Calculations with PBE in GPAW 26.7.0 are used to find the pressure at which the change in volume per atom of ZnHgTeS (R3m) equals -12.0 % within 0.4 %. The choice is limited to 2, 4, 6 and 8 GPa, since calculations are possible at these settings and at no others.

The first run, at 4 GPa, gives -6.9 %. The value is too high. One run gives no direction, so the next run is at 8 GPa, giving -11.8 %. That meets the target: at 8 GPa, the result is -11.8 %, after two runs.